Finding the pressure at which CdPbTeS (P4/mmm) reaches a target lattice parameter a

We want a lattice parameter a of 4.373 Å for CdPbTeS (P4/mmm), within 0.003 Å. The setting to change is the pressure. All runs are PET-OMat-S calculations in UPET. The choice is limited to 0, 0.5, 1 and 2 GPa. A run at a setting in between is not possible.

We begin with 1 GPa and obtain 4.403 Å. The last run gives a value that is too high. The next setting follows from the fact that pressure usually shortens the lattice parameters. It is 2 GPa, and it gives 4.371 Å. That is within the tolerance, so the search stops here.